This section searches 8 point defects in crystals that contain hafnium for a maximum gap near the Fermi level of 0.54 eV, with a tolerance of 0.05 eV. The maximum gap near the Fermi level is calculated for each candidate in turn, with PBEsol in GPAW. The table below lists the distance to the site's neighbours of every candidate, taken from earlier calculations.

```
candidate  crystal structure                             defect  mean distance to neighbours (Å)
HfSe2                      –                    7.14% Br, sheet                            2.804
HfO2                  Pca2_1                            12.5% N                            2.156
ZrHf2S6                    –   P-doped, sheet, cell of 27 atoms                            2.550
HfTi3O8                 Cmmm                            6.25% N                            2.026
Hf3Se5S                    –  Te-doped, sheet, cell of 36 atoms                            2.872
HfSi4GeN8              F-43m                            12.5% O                            2.027
Zr3HfS8                   Pm         Ta-doped, cell of 24 atoms                            2.526
HfSiC2                   R3m         Al-doped, cell of 28 atoms                            2.107
```

For point defects in crystals that contain hafnium, earlier results suggest that the maximum gap near the Fermi level is mostly smaller where the distance to the site's neighbours is larger. The choice of candidates follows this trend.

First, HfSi4GeN8 with 12.5% O is calculated. Its maximum gap near the Fermi level is 1.93 eV.

Too high, so P-doped ZrHf2S6 is tried next, with a larger distance to the site's neighbours of 2.550 Å. Its result is 0.79 eV.

That is too high, so a crystal with a larger distance to the site's neighbours comes next: HfSe2 with 7.14% Br, whose distance to the site's neighbours is 2.804 Å. It gives 0.56 eV.

This is the crystal the search was looking for, found after three runs.